The target here is a density of 3.31 g/cm³ for BaMg2P2 (P-3m1), accepted within 0.01 g/cm³. Runs at different values of the biaxial strain in the (0001) plane are calculated with WC in GPAW 26.7.0 until one meets it. Runs are available only at the following settings: 0, +0.75, +1.5 and +2.25 %.

A first run is made at +1.5 %. It gives 3.27 g/cm³. So far the value is too low. It is known that stretching a crystal usually lowers its density, and this points to 0 % as the next setting. The run there returns 3.34 g/cm³. The last two results define a straight line that reaches the target at about +0.64 %. Since the closest setting available is +0.75 %, the next run uses it and gives 3.31 g/cm³. With this result inside the tolerance, the workflow stops, having used three runs in total.

The table below lists every run described above, in the order in which it was made.

| strain (%) | density (g/cm³) |
|---|---|
| 1.5 | 3.27 |
| 0 | 3.34 |
| 0.75 | 3.31 |